# Selecting a crystal by electron affinity among films with (110) faces

Which of 13 films with (110) faces has an electron affinity of 1.744 eV, within 0.080 eV? The electron affinity is calculated with WC in GPAW 26.7.0, one candidate at a time. All calculations start from structures relaxed with PBEsol. From earlier calculations, the band gap is known for every candidate:

| candidate | crystal structure | film | band gap (eV) |
|---|---|---|---|
| InTe(110) | C2/m | 8.3 Å | 0.395 |
| InP(110) | zinc blende | 14.5 Å | 0.988 |
| Li2S(110) | antifluorite | 4.0 Å | 3.484 |
| Zr3Sn2O10(110) | – | 7 Å, Sn at the surface | 2.615 |
| Si(110) | diamond | 9.6 Å, H-capped | 1.034 |
| MgZnO2(110) | – | 8 Å, Zn at the surface | 1.284 |
| InSb(110) | zinc blende | 4.6 Å | 1.115 |
| BN(110) | zinc blende | 7.6 Å | 2.365 |
| HgSe(110) | – | 9 Å, Se at the surface | 0.563 |
| Zr3Hf2O10(110) | – | 7 Å, Hf at the surface | 3.323 |
| TlI(110) | – | 15 Å, Tl at the surface | 1.427 |
| SiGe(110) | zinc blende | 3.9 Å, H-capped | 2.203 |
| InCuSe2(110) | I-42d | 8.2 Å | 0.685 |

For films with (110) faces, earlier results indicate that the electron affinity is mostly smaller where the band gap is larger, which informs the choice of candidate.

1. Starting with InCuSe2(110), the electron affinity comes out as 4.190 eV.
2. Too high. Next comes Li2S(110), whose band gap is larger at 3.484 eV, and it gives 1.710 eV.

The search is complete, since this crystal's result is within the tolerance.